Calculations with SevenNet-l3i5 in SevenNet 0.13.0 were used to find the share of Ge replaced by Ti at which the volume per atom of GeO2 (P3_221) is 20.318 Å³, within 0.300 Å³. There are no runs outside 0, 33.3, 66.7 and 100 %, so intermediate settings cannot be checked.

First run, at 33.3 %: 16.348 Å³. Below the target, and one run cannot tell which way to move. At 0 %: 14.408 Å³.

That step went the wrong way, so next is 66.7 %, on the other side: 18.437 Å³. A straight line through the last two runs hits the target at about 98 %. The nearest available setting is 100 %, which gives 20.199 Å³. That is close enough to 20.318 Å³ to be within the tolerance, so no further runs are needed.